Which of 14 crystals that contain caesium has a minimum direct gap of 7.55 eV, within 0.30 eV? We calculate the minimum direct gap for one candidate at a time, with G0W0@PBE in VASP. The crystal structures were relaxed beforehand with PBE.

For guidance, the table gives the mean atomic mass of every candidate, already known.

| candidate | structure | mean atomic mass (u) |
|---|---|---|
| CsSrF3 | cubic perovskite | 55.5 |
| Cs2LiYCl6 | Fm-3m | 57.4 |
| Cs2SnCl6 | Fm-3m | 66.4 |
| CsBr | CsCl type | 106.4 |
| CsCdCl3 | cubic perovskite | 70.3 |
| Cs5ICl4 | P4/mmm | 93.3 |
| CsF | rock salt | 76.0 |
| CsKSnCl6 | F-43m | 55.9 |
| CsMgCl3 | P6_3/mmc | 52.7 |
| Cs2Se | P6_3/mmc | 114.9 |
| CsMgF3 | cubic perovskite | 42.8 |
| CsGaF4 | I-4m2 | 46.4 |
| CsHgF3 | cubic perovskite | 78.1 |
| CsAu3AsCl | P3m1 | 139.0 |

Earlier results show that for crystals that contain caesium the mean atomic mass and the minimum direct gap mostly move in opposite directions: a higher mean atomic mass, a smaller minimum direct gap. The choice follows this rule.

1. The first candidate is Cs2SnCl6, with a minimum direct gap of 5.26 eV.
2. The value falls short, so we choose a lower mean atomic mass. CsMgF3, with 42.8 u, gives 10.22 eV.
3. A linear estimate from the last two results places the target near a mean atomic mass of 55.5 u. The closest remaining candidate is CsSrF3, at 55.5 u, which gives 9.48 eV.
4. Above target. The next candidate, Cs2LiYCl6, has a higher mean atomic mass of 57.4 u and gives 7.82 eV.

That matches the target of 7.55 eV, so this crystal is the one sought. The search ends after four runs.